We search 11 crystals with the rock-salt structure for a crystal whose refractive index is 2.31 to within 0.03. Each candidate is calculated separately with PBE+D3, using Quantum ESPRESSO 7.5. The table below gives the band gap for each candidate, taken from earlier calculations.

```
candidate  band gap (eV)
NaCl               5.066
CaTe               1.440
LiI                4.359
SrS                2.477
LiF                9.349
NaH                3.853
CaSe               2.019
LiCl               6.482
CaS                2.332
KH                 3.440
LiBr               5.094
```

Among crystals with the rock-salt structure, a larger band gap has mostly gone with a lower refractive index in earlier results. This guides which candidate to try next.

The first candidate is LiF, and its refractive index comes out as 1.43. Since the result is below the target, the next candidate should have a smaller band gap. We choose LiI (4.359 eV), which gives 2.06. A linear estimate from the last two results places the target near a band gap of 2.379 eV. The nearest remaining candidate is CaS (2.332 eV), which yields 2.24. We next take CaTe, whose band gap of 1.440 eV is closest to the linear estimate of 1.544 eV from the last two results. It gives 2.60. From a straight line through the two most recent results, the target corresponds to a band gap of about 2.159 eV. The closest remaining crystal is CaSe (2.019 eV), with a result of 2.39. After five runs, we stop the search without having found the crystal we were looking for. The rule we followed, together with the values obtained so far, places the wanted band gap between 2.019 eV and 2.332 eV. No candidate left on the list lies in that interval. The nearest value we obtained was 2.24, for CaS.